Search for TiSi2 (Cmcm): at what share of Si replaced by Al is the density of states near the Fermi level equal to 0.645 states/eV per atom, within 0.020 states/eV per atom? Each run is an r2SCAN calculation in the unnamed code. Runs are available only at 0, 37.5, 50, 75 and 100 %.

First run: 37.5 %, giving 0.417 states/eV per atom. The result is too low. One point does not give a direction. So the next run is at 0 %, giving 0.262 states/eV per atom. The last two runs, joined by a straight line, point to about 93 %. The closest available setting is 100 %, which gives 0.637 states/eV per atom. This is within the tolerance. The search ends.